**Target Fermi velocity search across crystals with the antifluorite structure**

Goal: find which of 9 crystals with the antifluorite structure has a Fermi velocity of 3.767 ×10⁵ m/s, within 0.300 ×10⁵ m/s. We calculate the Fermi velocity one candidate at a time with PBEsol in FLEUR. The structures come from an earlier relaxation with PBE, a different method from the one used here.

The table below gives the mean atomic mass, known in advance, for each candidate.

```
candidate  mean atomic mass (u)
Al2Pt                     83.01
Ga2Pt                    111.51
Al2Au                     83.64
Al2Mo                     49.97
Si2Sn                     58.29
Al2W                      79.27
In2Au                    142.20
In2Pt                    141.57
Ti2Ni                     51.48
```

The choice follows a trend from earlier results: in crystals with the antifluorite structure, the mean atomic mass and Fermi velocity mostly rise together, so a higher mean atomic mass points to a higher Fermi velocity.

First candidate: Ga2Pt. Its Fermi velocity comes out at 9.752 ×10⁵ m/s.

Too high. We pick Si2Sn with a lower mean atomic mass of 58.29 u and obtain 10.358 ×10⁵ m/s.

This does not fit the rule of thumb: Si2Sn lands further from the target. Other things besides the mean atomic mass matter, so we keep searching. We need a lower value and turn to Al2Mo, with a lower mean atomic mass of 49.97 u. It returns 3.576 ×10⁵ m/s.

The result meets the target of 3.767 ×10⁵ m/s, so this crystal is the answer.